This section looks for the biaxial strain in the (001) plane that gives YScAl2N4 (P2/m) a density of 4.73 g/cm³, allowing a tolerance of 0.01 g/cm³. The calculations were carried out with optB88-vdW in CP2K. In practice, runs were possible at the following settings and no others: -1.5, -1, -0.5 and 0 %.

Starting at 0 % gives a value of 4.69 g/cm³. It is known that stretching a crystal usually lowers its density. As the result up to this point was too low, this pointed towards -1 %, which gave 4.77 g/cm³. The last two runs, joined by a straight line, point to about -0.50 %. At -0.5 %, the closest setting to that, the value is 4.73 g/cm³. The result is within the tolerance of the target, so the search finished after three runs.